The aim was to find the biaxial strain in the (001) plane that brings the mean nearest-neighbour distance of TiSiN2O (P2_1) to 1.7236 Å, within 0.0010 Å. The calculations used r2SCAN in VASP. No setting other than 0, +1.5, +3 and +4.5 % is accessible to the calculations.

The initial run at 0 % resulted in 1.7096 Å.

So far the result is too low. It is known that stretching a crystal usually moves its atoms apart. The search therefore moves to +3 %. There the value is 1.7211 Å.

The last run approached the target but did not reach it. The next run, further along at +4.5 %, yielded 1.7281 Å.

The search ends without a suitable setting. The neighbouring settings +3 % and +4.5 % bracket the target of 1.7236 Å. Both results lie outside the tolerance. The nearer result is 1.7211 Å, obtained at +3 %. Linear interpolation places the target at about +3.5 %.